At which biaxial strain in the (100) plane does the volume per atom of MgZn3Cd2O6 (Cm) come to 13.53 Å³, within 0.02 Å³? Calculations with PBE in VASP 6.6.1 are used to answer this. Only the following settings can be computed: -2, -1, 0, +1 and +2 %.

The initial run is at 0 %. It gives 13.76 Å³. The next run uses -1 % and gives 13.64 Å³. It was chosen because the value so far is too high and stretching a crystal usually gives it more volume.

A straight line through the last two runs reaches the target at about -1.9 %. The nearest available setting is -2 %, which gives 13.52 Å³. The value falls inside the tolerance, which ends the search.